Screening of crystals of two elements for a chosen maximum zone-centre phonon frequency without LO shift

Among 13 crystals of two elements, one with a maximum zone-centre phonon frequency without LO shift of 630.3 cm⁻¹ to within 80.0 cm⁻¹ was sought. Candidates were calculated one at a time with SevenNet-l3i5+D3(BJ) in SevenNet.

The mean nearest-neighbour distance of each candidate, known from earlier calculations, is listed in the following table.

\begin{tabular}{lr}
\hline
candidate & mean nearest-neighbour distance (Å) \\
\hline
AlP (zinc blende) & 2.3587 \\
WS2 (R3m) & 2.4096 \\
CdTe (wurtzite) & 2.8270 \\
KN3 (R-3m) & 1.6075 \\
WSe2 (P6\_3/mmc) & 2.5382 \\
Al2O3 (R3m) & 1.8725 \\
ZnO (rock salt) & 2.1515 \\
Sc2O3 (R3m) & 2.0519 \\
GaSb (wurtzite) & 2.6264 \\
NaN3 (R-3m) & 1.5130 \\
HgBr2 (Cmc2\_1) & 2.5301 \\
As2Te3 (C2/m) & 2.7531 \\
S3Cl2 (P2\_1/c) & 2.1118 \\
\hline
\end{tabular}

Since, for crystals of two elements, a larger mean nearest-neighbour distance has mostly been found together with a lower maximum zone-centre phonon frequency without LO shift, this trend served as a guide for the choice.

The first candidate is NaN3, with a calculated maximum zone-centre phonon frequency without LO shift of 2210.6 cm⁻¹.

The value lies above the target. The search therefore moves to WS2, whose mean nearest-neighbour distance of 2.4096 Å is larger, and obtains 439.7 cm⁻¹.

The linear estimate based on the last two results is a mean nearest-neighbour distance of about 2.3131 Å. Of the candidates not yet calculated, AlP (2.3587 Å) lies nearest and yields 408.9 cm⁻¹.

With AlP, the result departs from the target instead of approaching it, so the mean nearest-neighbour distance cannot be the only factor. Since the value is below the target, the next choice is ZnO, whose mean nearest-neighbour distance is smaller at 2.1515 Å. The result is 220.0 cm⁻¹.

Contrary to the rule of thumb, the value for ZnO lies further from the target, which indicates that the mean nearest-neighbour distance alone does not decide the outcome. Since the value is below the target, the next choice is Al2O3, whose mean nearest-neighbour distance is smaller at 1.8725 Å. The result is 833.9 cm⁻¹.

Next, Sc2O3 is chosen, since its mean nearest-neighbour distance of 2.0519 Å lies nearest to 1.9650 Å, where a straight line through the last two results meets the target. It gives 609.7 cm⁻¹.

With 609.7 cm⁻¹, Sc2O3 meets the target after six runs.